Calculations with PBE, performed with VASP, are used to establish at which biaxial strain in the (100) plane the volume per atom of ZrHfO4 (P2_1) comes to 12.10 Å³ within 0.02 Å³. The settings open to calculation are restricted to -1.6, -0.8, 0, +0.8 and +1.6 %.

A value of 11.97 Å³ results from the first run, at +0.8 %. The value obtained so far is too low. Since stretching a crystal usually gives it more volume, the next run is made at +1.6 %, which gives 12.09 Å³. The deviation from the target of 12.10 Å³ is within the tolerance, so the search stops here, after two runs in all.